## Screening of crystals of three elements for a target effective electron mass

Among 9 crystals of three elements, the one with an effective electron mass of 0.7 mₑ, within 0.1 mₑ, is sought. The effective electron mass is calculated for one candidate at a time with HSE06 in the unnamed plane-wave code.

The following table lists the band gap of the candidates as determined in earlier calculations.

```
candidate	structure	band gap (eV)
CaHfN2	I4_1/amd	1.08
GaIn4N5	R-3m	1.34
ScAgSe2	I-42d	2.62
BaReF6	R-3m	4.06
AlCuO2	R-3m	3.48
ScAuO2	R-3m	2.95
SiPb2O4	I4/mmm	2.11
BaNiO2	Cmcm	2.78
Mg3BeC2	Pn-3m	1.39
```

Earlier results for crystals of three elements show that those with a larger band gap mostly have a larger effective electron mass. This was used to guide the choice of candidates.

The search is started with ScAuO2, which gives 0.4 mₑ. Since the value is too low, the search moves to a larger band gap. For AlCuO2, with 3.48 eV, 0.7 mₑ is obtained. This crystal is thus the one sought, and no further candidates were calculated. In total, two runs were made.